TaC (rock salt): which pressure gives a Debye temperature of 592.35 K, to within 0.70 K? Calculations with PBEsol in VASP should answer this. Calculations are limited to the settings 0, 2.5, 5 and 7.5 GPa.

Began at 0 GPa and got 587.66 K. A value below the target at the end of the range leaves only one direction open. The run with 5 GPa comes next and gives 597.58 K.

A straight line through the last two runs reaches the target at about 2.4 GPa. Nearest available setting is 2.5 GPa, which gives 592.69 K. This is close enough to 592.35 K, so the search ends here, after three runs.

All runs described above are listed below in the order in which they were made.

```json
[
  {"pressure (GPa)": 0, "elastic Debye temperature (K)": 587.66},
  {"pressure (GPa)": 5, "elastic Debye temperature (K)": 597.58},
  {"pressure (GPa)": 2.5, "elastic Debye temperature (K)": 592.69}
]
```